The task is to find one of 8 crystals of space group I-42m that contain tellurium whose bulk modulus is 34 GPa, within 1 GPa. The bulk modulus is obtained from calculations with MACE-MPA-0+D3(BJ) in MACE 0.3.16, made for a single candidate at a time.

For each of the candidates, the formation energy has been determined in previous calculations. The values are as follows.

```
candidate   formation energy (eV/atom)
Cu2HgSiTe4                       −0.05
AlCd2CuTe4                       −0.29
AlCd2AgTe4                       −0.31
CdAg2SiTe4                       −0.09
LiAlCd2Te4                       −0.51
Li2HgSiTe4                       −0.40
Ag2HgSiTe4                       −0.04
Au2HgSiTe4                        0.01
```

For crystals of space group I-42m that contain tellurium, earlier results suggest a simple guide: a higher formation energy usually comes with a higher bulk modulus. The choice of candidates follows this rule.

The search starts with Cu2HgSiTe4, and the result is 53 GPa. To bring the result down, a crystal with a lower formation energy is chosen, namely LiAlCd2Te4 at −0.51 eV/atom, and it yields 34 GPa. This is the crystal that was sought, and the search ends here.